## Finding the pressure at which NiH2O2 (P-3m1) reaches a target volume per atom

To find the pressure that brings the volume per atom of NiH2O2 (P-3m1) to 7.378 Å³ (tolerance 0.010 Å³), we ran a series of rev-vdW-DF2 calculations in VASP. Within this study, runs can be made at 0, 0.5, 1 and 2 GPa and at no other setting.

At 0 GPa, the initial calculation yields 7.605 Å³. At this stage the result was too high. It is known that pressure lowers the volume per atom, so 0.5 GPa was chosen next, giving 7.539 Å³.

The linear estimate from the last two runs is about 1.72 GPa. Choosing the nearest setting, 2 GPa, gives 7.376 Å³. The result agrees with the target of 7.378 Å³ within the tolerance, so the search stopped here.